We want to find the share of S replaced by Se at which SnS (Pnma) attains a band gap of 0.494 eV, to within 0.020 eV. This is done with a series of calculations using LDA in GPAW. It should be kept in mind that the geometries come from a prior relaxation with rev-vdW-DF2. In answering it, we can draw only on calculations at 0, 37.5, 62.5, 87.5 and 100 %, the settings at which runs are possible.

At 62.5 %, the initial run gives a value of 0.671 eV.

So far the value is above the target. To learn which way to go, we make a second run at 0 %, and it returns 0.765 eV.

Since the value moved away from the target, we reverse and try 87.5 %, which gives 0.502 eV.

This meets the target of 0.494 eV within the tolerance, and so the search is finished.